Solution sheet: pressure and the density of Mn2CoIr (C2/m)

The target is a density of 12.785 g/cm³ for Mn2CoIr (C2/m), within 0.020 g/cm³. The setting to vary is the pressure. Each run uses PET-OMat-S in UPET 0.3.1. Runs are possible only at 0, 2.5, 5 and 7.5 GPa.

At 5 GPa, the first run gives 13.114 g/cm³. The result is too high. Recall that pressure raises the density. We therefore try 0 GPa and get 12.775 g/cm³. This is within the tolerance. The search ends. By interpolation, the exact value of 12.785 g/cm³ lies at about 0.15 GPa.